For AlGa2N3 (P3m1), the biaxial strain in the (10-10) plane giving a mean nearest-neighbour distance of 1.909 Å, to within 0.001 Å, was sought through a series of calculations with PET-OMAD-S in UPET. The available settings were limited to -1.2, 0, +1.2 and +2.4 %, and no runs were made at other values.

The run at +1.2 % came first and gave 1.929 Å. -1.2 % was tried next and gave 1.909 Å. It had been chosen because the value was too high and because stretching a crystal usually moves its atoms apart. This was within the tolerance, and the search ended.